Which biaxial strain in the (001) plane gives HfNbN2 (Cm) the wanted mean nearest-neighbour distance

This entry searches for the biaxial strain in the (001) plane at which HfNbN2 (Cm) has a mean nearest-neighbour distance of 2.189 Å, within 0.001 Å. All runs use PBEsol in VASP. Runs are available only at -1, 0, +1 and +2 %.

First run: 0 %, giving 2.196 Å. The value so far is too high. Since stretching a crystal usually moves its atoms apart, the next setting is -1 %. It gives 2.189 Å. This is within the tolerance. The search ends.